Tuning the electron affinity of WMo3S8 (single layer) through the biaxial strain in its plane

My goal was an electron affinity of 4.342 eV for WMo3S8 (single layer), within 0.030 eV, by adjusting the biaxial strain in its plane. I did the calculations in GPAW 26.7.0 at the HSE06@PBE level. I should mention that the geometries were relaxed beforehand with PBE. The settings available to me are 0, +0.8, +1.6 and +3.2 %, and nothing in between.

I started at 0 % and got 3.836 eV. The value from my first run was too low, and that run had used the last setting available in that direction. That left one side only, so I tried +1.6 % and got 4.103 eV.

A straight line through the last two runs reaches the target at about +3.03 %. The nearest setting I could use was +3.2 %, and it gave 4.361 eV. This is close enough to 4.342 eV, and the search ended with that run.